The question here concerns TiSiO4 (Cmmm): what share of O replaced by F brings its lattice parameter a to 6.181 Å, give or take 0.003 Å? Calculations with AM05, carried out in VASP, provide the answer. A run is possible at each of 0, 6.25, 12.5 and 25 %, and these are the only settings we can use.

Starting at 0 %, we obtain 6.250 Å. The first run already used a setting at one end of the available range, and its value came out too high. Only settings on one side of it are therefore left to try, so the search moves on to 12.5 %, which gives 6.191 Å.

The direction was correct but the step not large enough, so we continue to 25 %, which gives 6.181 Å. That is within the tolerance around the target of 6.181 Å, which brings the search to an end.